Question: at which biaxial strain in the (0001) plane does the mean nearest-neighbour distance of AlInAsP (R3m) come to 2.476 Å, within 0.001 Å? I answer it with SevenNet-l3i5 calculations in SevenNet. The available settings are -1.5, -1, -0.5 and 0 %, and nothing in between.

At -1 % the result is 2.482 Å.

So far the result is too high. I know that stretching a crystal usually moves its atoms apart. That points to -1.5 %, and there I got 2.476 Å. This is close enough to 2.476 Å. The search ends after two runs.